A search through crystals that contain scandium for a wanted value of band gap

Calculations with PBE in GPAW, one candidate at a time, are used to find which of 10 crystals that contain scandium has a band gap of 1.7 eV, within 0.1 eV.

Earlier calculations give the formation energy of each candidate, listed in the table below.

| candidate | structure | formation energy (eV/atom) |
|---|---|---|
| Sc3AlIn2N6 | C2/m | -0.948 |
| LuScSi2O7 | C2 | -3.122 |
| ScVAl2Sb2 | F222 | -0.172 |
| Y2Sc4AlN7 | C2/m | -1.630 |
| ScTaO4 | I-4m2 | -3.175 |
| YSc | R-3m | 0.078 |
| ScTiBi2O6 | R3 | -2.149 |
| ScNbB4 | Pmmm | -0.911 |
| ScAlIn2N4 | P4mm | -0.477 |
| ScAlN2 | P3m1 | -1.408 |

Earlier calculations on crystals that contain scandium show that the band gap mostly decreases as the formation energy increases. This rule, which we apply only to crystals that contain scandium, guides the choice. The first candidate is ScVAl2Sb2, and its band gap comes out as 0.0 eV. The result is below the target. The next candidate should have a lower formation energy, so we take ScAlN2 (-1.408 eV/atom) and obtain 3.2 eV. The linear estimate from the last two results is a formation energy of about -0.829 eV/atom. We take ScNbB4, whose formation energy of -0.911 eV/atom is nearest, and obtain 0.0 eV. Drawing a straight line through the last two points, we expect the target near a formation energy of -1.175 eV/atom. The closest remaining candidate is Sc3AlIn2N6, at -0.948 eV/atom, which yields 1.6 eV. We have found the crystal we were looking for, which ends the search.